Goal: find the biaxial strain in its plane at which MoS2 (single layer) has a film height of 3.102 Å, within 0.005 Å. We use MACE-MPA-0 calculations in MACE 0.3.16. Values are available at -1.2, 0, +1.2 and +2.4 %. Other settings have no entries.

The search begins at 0 %, with a result of 3.114 Å. The result is above the target. A second run at -1.2 % shows the direction. It gives 3.141 Å. The last step went the wrong way. The next run is at +1.2 %, on the other side. It gives 3.087 Å. The search ends without a match. The target, 3.102 Å, falls between the results for 0 % and +1.2 %. These are neighbouring settings, but neither is close enough. 0 % comes closest, at 3.114 Å. Linear interpolation puts the target near +0.5 %.